We ask at which biaxial strain in the plane normal to [001] the volume per atom of GeS2 (2H-MoS2 type) reaches 17.82 Å³, within 0.05 Å³, and answer this with PBE+D3(BJ) calculations in the unnamed plane-wave code. Calculations are available only at the following settings: -3.47, -2.8, -0.84, 0 and +1.03 %.

The search opens with a run at −3.47 %, which gives 17.37 Å³.

The current value is too low, and the physics offers a clear guide here: stretching a crystal usually gives it more volume. Following this, the search turns to −0.84 %, where the value is 17.80 Å³. This meets the target of 17.82 Å³ within the tolerance, which concludes the search after two runs.